### Share of C replaced by Sn as a control on the volume per atom of C (diamond)

We ask at which share of C replaced by Sn the volume per atom of C (diamond) reaches 16.5 Å³, within 1.0 Å³, and answer with r2SCAN calculations in the unnamed code. Runs are available at 0, 12.5, 50, 87.5 and 100 % and at no other setting.

A first calculation at 0 % gives 5.6 Å³.

Because the first run sits at an extreme setting and falls short of the target, every remaining candidate lies on one side of it. The next run uses 12.5 % and yields 8.1 Å³.

A straight line through the last two runs reaches the target at about 54 %. The nearest available setting, 50 %, gives 16.1 Å³.

The result lies within the tolerance, which ends the search after three runs.